Aim: to find the strain along [001] under uniaxial stress at which the density of ScSb (rock salt) reaches 5.89 g/cm³, within 0.01 g/cm³. Method: LDA calculations in SIESTA. The protocol allows calculations at -2, -1, 0, +1 and +2 % and at no intermediate or further settings.

Starting at 0 %, the calculation yields 5.80 g/cm³.

The current result is too low. It is known that stretching a crystal usually lowers its density, so the search moves to −2 %, where the value is 5.89 g/cm³. The result agrees with the target of 5.89 g/cm³ to within the tolerance, so the search is complete after two runs.